The question to be answered is at which share of S replaced by Se the volume per atom of Sc4S3O3 (R32) reaches 17.0 Å³, within 0.1 Å³. It is answered by calculations with SevenNet-l3i5 in SevenNet. Calculations can be carried out at the following settings only: 0, 33.3, 66.7 and 100 %.

A starting value of 16.1 Å³ is obtained at 0 %. A result that is too low was obtained at the extreme setting used first. Hence only the settings on the remaining side need be considered. With 33.3 %, the value 16.5 Å³ is found. The linear estimate from the last two runs is about 75 %. Since 66.7 % is the nearest available setting, it is chosen, and it gives 17.0 Å³. This value is accepted, as it lies within the tolerance of the target.

For reference, every run is summarized below in the order of execution.

| share replaced (%) | volume per atom (Å³) |
|---|---|
| 0 | 16.1 |
| 33.3 | 16.5 |
| 66.7 | 17.0 |